We look for the strain along [11-20] under uniaxial stress that brings the minimum direct gap of Ga2TeSe (P-6m2) to 0.38 eV, allowing a deviation of 0.01 eV. Each run uses PBE+D3(BJ) in GPAW. Only the settings -2.4, -1.6, -0.8 and 0 % are available for the runs, so the answer has to be one of these.

The first run, at -1.6 %, gives 0.32 eV. This is too low, and a single run does not show which way to go, so a second run is made at -0.8 %. It gives 0.26 eV. The linear estimate from the last two runs is about -2.40 %. The closest setting we can use is -2.4 %, and there the result is 0.38 eV. This is within the tolerance of the target, so the search ends here.